Screening of crystals with the Heusler structure for a target lattice parameter a

Among 9 crystals with the Heusler structure, which one reaches a lattice parameter a of 6.2031 Å within 0.0500 Å? LDA calculations in VASP 6.6.1 test one candidate at a time.

The table lists the known mean atomic mass of every candidate.

\begin{tabular}{lr}
\hline
candidate & mean atomic mass (u) \\
\hline
TiAlMo2 & 67 \\
Li2MgTl & 61 \\
MnAlFe2 & 48 \\
ZrNi2Sb & 83 \\
LiGa2Rh & 62 \\
TiNi2B & 44 \\
LaInCu2 & 95 \\
LiPd2Ge & 73 \\
LiCo2Si & 38 \\
\hline
\end{tabular}

For crystals with the Heusler structure, earlier results link a higher mean atomic mass to a larger lattice parameter a in most cases. The choice of the next candidate follows this trend.

For the first candidate, LiGa2Rh, the lattice parameter a comes out as 5.9341 Å. This is too low, so the next candidate has a higher mean atomic mass: TiAlMo2, at 67 u. It gives 6.1825 Å. Its result meets the target of 6.2031 Å within the tolerance, and the search among the crystals ends.